Which of 9 crystals of space group P-4m2 has a band gap of 2.141 eV, within 0.070 eV, is settled here by calculating the candidates one after another with LDA in FLEUR. All calculations start from structures relaxed earlier with PBE+D3(BJ).

For all candidates, the known mean atomic mass is given in the following table.

| candidate | mean atomic mass (u) |
|---|---|
| Bi2SCl2O | 89.49 |
| Bi2SI2O | 119.97 |
| CuSbTe2 | 110.13 |
| MgHgCl4 | 61.12 |
| YCuTe2 | 101.91 |
| CuBiTe2 | 131.93 |
| MgHgBr4 | 90.75 |
| MgHgI4 | 122.08 |
| InCuTe2 | 108.39 |

For crystals of space group P-4m2, earlier results indicate that a higher mean atomic mass usually comes with a smaller band gap. The search uses this as a guide.

First, Bi2SCl2O is calculated, giving a band gap of 1.085 eV. With the value too low, MgHgCl4 follows, having a lower mean atomic mass of 61.12 u. It gives 2.122 eV. This crystal is therefore the one that was sought.